We look for a crystal with an electron affinity of 3.31 eV, within 0.06 eV, among 17 films with (11-20) faces. Each candidate is calculated separately with MS2, using VASP 6.6.1. The calculations start from structures that had previously been relaxed with PBEsol. The table below gives the band gap of each candidate, taken from earlier calculations.

```
candidate	crystal structure	film	band gap (eV)
LiSbTe2(11-20)	R-3m	8.5 Å	0.68
AlGaO3(11-20)	R-3	9.8 Å	2.59
BaTiSe3(11-20)	P3m1	6.8 Å	1.49
In3SbAsP(11-20)	P3m1	6.5 Å	0.42
AlIn4AsP4(11-20)	R3m	8.3 Å	1.50
AlGaInP3(11-20)	P3m1	5.9 Å	0.75
TiSiC2(11-20)	R3m	9.5 Å	0.94
NaSbTe2(11-20)	R-3m	10.9 Å	0.59
AlIn2SbAs2(11-20)	P3m1	8.7 Å	1.15
GePb4Te4Se(11-20)	R3m	8.8 Å	0.82
MgGeN2(11-20)	P3m1	9.6 Å	0.98
Al2SbAs(11-20)	P3m1	10.4 Å	1.28
LaYO3(11-20)	P3m1	7.6 Å	3.09
InAlSb2(11-20)	R3m	6.7 Å	0.15
GaInSb2(11-20)	R3m	8.9 Å	0.73
AlBBiAs(11-20)	R3m	7.9 Å	0.70
SiGe(11-20)	P3m1	7.9 Å, H-capped	1.59
```

In earlier results for films with (11-20) faces, candidates with a larger band gap have mostly had a smaller electron affinity. This is used here to narrow the choice.

The first candidate is AlIn2SbAs2(11-20), and its electron affinity comes out as 3.96 eV. The result lies above the target, so the next choice is SiGe(11-20), with a larger band gap of 1.59 eV. This gives 3.29 eV. That value is close enough to the target of 3.31 eV, so this crystal is the one sought.